The question here is which biaxial strain in the (10-10) plane brings the mean nearest-neighbour distance of MgZn8CdSe10 (P3m1) to 2.474 Å within 0.002 Å. It is answered with PBEsol calculations in GPAW. The choice is limited to -1.5, 0, +1.5 and +3 %, because runs were possible only at these settings.

The search begins at 0 %, and the result there is 2.454 Å. Up to this point the value was too low. It is known that stretching a crystal usually moves its atoms apart, so the search moved to +3 % and obtained 2.473 Å. This meets the target within the tolerance, which ended the search.